Here the aim is to find, among 14 crystals that contain aluminium, one with a Debye temperature of 435.12 K, within 20.00 K. The calculations use PET-OMat-S in UPET and cover one candidate at a time.

For each candidate, the mean nearest-neighbour distance is already known from earlier calculations. The following table gives these values.

```
candidate	structure	mean nearest-neighbour distance (Å)
Al3Ga3AsN5	Cm	1.981
Al2FeNi5	I4/mmm	2.512
LaYAl4Rh6	P6/mmm	2.617
VAl2BiO6	R3	1.955
Al2RhIr	P3m1	2.533
Al7Pt	R-3m	2.742
K4Na2Al2AsP3	Cm	2.814
TiAlCu	I4mm	2.613
Al2CoNi5	I4/mmm	2.510
Al3BP2N2	Pm	1.871
Sc2AlIn2N5	C2/m	2.191
Zn3Al5Au4	P-42m	2.610
AlGa5N6	Cm	1.945
LaAlO3	R-3c	2.035
```

For crystals that contain aluminium, a larger mean nearest-neighbour distance mostly goes with a lower Debye temperature. The search uses this as a guide.

The first candidate is Sc2AlIn2N5. Its Debye temperature comes out as 627.73 K. This lies above the target. A crystal with a larger mean nearest-neighbour distance is tried next: Al2RhIr, at 2.533 Å. The result is 316.10 K. A linear estimate from the last two results places the target near a mean nearest-neighbour distance of 2.402 Å. The closest remaining candidate is Al2CoNi5 (2.510 Å). It gives 478.12 K. The result is too high. The next candidate is Al2FeNi5, with a larger mean nearest-neighbour distance of 2.512 Å. It gives 472.89 K. The search ended without a match. From the results so far and the search rule, the wanted crystal should have a mean nearest-neighbour distance between 2.512 Å and 2.533 Å. None of the untried candidates lies in that range. The closest result was that of Al2FeNi5, with 472.89 K.